**Search over pressure for a target lattice parameter c in NiB (Cmcm)**

The task was to find the pressure at which the lattice parameter c of NiB (Cmcm) reached 2.9340 Å, within 0.0020 Å. This was determined with LDA calculations in VASP 6.6.1. The available runs covered 0, 3, 6, 9 and 12 GPa, and nothing in between or beyond.

A first calculation at 0 GPa returned 2.9487 Å. The last result was too high. The next setting, 6 GPa, was chosen on the side indicated by the fact that pressure usually shortens the lattice parameters. It gave 2.9307 Å. The runs at 0 GPa and 6 GPa fell on either side of the target. The intermediate setting 3 GPa gave 2.9395 Å. Although 2.9340 Å fell between the results for 3 GPa and 6 GPa, neither was within the tolerance, and these two settings were adjacent. The closest run was 6 GPa, which gave 2.9307 Å. By linear interpolation, the target corresponded to about 4.9 GPa.